Search over biaxial strain in the plane normal to [111] for Pd (fcc), target volume per atom 15.31 Å³ within 0.01 Å³, using r2SCAN in the unnamed plane-wave code. Choice of setting is restricted to 0, +0.42, +0.83, +1.25, +1.67, +2.08 and +2.5 %.

First run at +2.5 %: 15.34 Å³. The value is too high. Since stretching a crystal usually gives it more volume, the next setting is +2.08 %, which gives 15.27 Å³. No match. The target of 15.31 Å³ sits between the results for the adjacent settings +2.08 % and +2.5 %, both outside tolerance. +2.5 % is closest with 15.34 Å³. A straight line between the two results meets the target at roughly +2.32 %.